## Search for the share of Al replaced by Ga that gives AlN (wurtzite) a target volume per atom

Sought: the share of Al replaced by Ga at which the volume per atom of AlN (wurtzite) reaches 10.639 Å³, within 0.050 Å³. This is answered by calculations with r2SCAN in the unnamed code. The available settings are limited to 0, 25, 50, 87.5 and 100 %.

The search begins at 0 %, which gives 10.405 Å³. An extreme setting was used first and produced a result below the target. Only one side of the range is left to search. 50 % gave 10.887 Å³. The last two runs, joined by a straight line, point to about 24 %. At 25 %, the nearest available, 10.646 Å³ is obtained. This result lies within the tolerance, so no further runs are needed. Total: three runs.